Which strain along [001] under uniaxial stress brings BaSnP2O8 (C2/m) to the target volume per atom?

Here we search for the strain along [001] under uniaxial stress at which the volume per atom of BaSnP2O8 (C2/m) equals 14.46 Å³ to within 0.01 Å³, using SevenNet-0+D3(BJ) in SevenNet. The settings we can compute are limited to 0, +0.8, +1.6 and +2.4 %.

The first run, at 0 %, gives 14.32 Å³.
The value so far is too low. Since stretching a crystal usually gives it more volume, the next setting to try is +1.6 %, which gave 14.47 Å³.
That falls within the tolerance, which finishes the search after two runs.